## Finding the biaxial strain in the (110) plane at which MgScAg2 (Heusler) reaches a target density

I search for the biaxial strain in the (110) plane that brings the density of MgScAg2 (Heusler) to 6.533 g/cm³ ± 0.020 g/cm³, calculating with PBEsol in GPAW. Runs are available at -3.6, -2.4, -1.2 and 0 % and at no other settings.

My first run is at 0 %. It gives 6.434 g/cm³. Result so far: too low. It is known that stretching a crystal usually lowers its density, which points to -2.4 %. That run gives 6.635 g/cm³. Fitting a straight line to the last two runs, I expect the target near -1.2 %. The run at -1.2 %, the nearest option, gives 6.531 g/cm³. It matches the target of 6.533 g/cm³ within the tolerance. Search complete.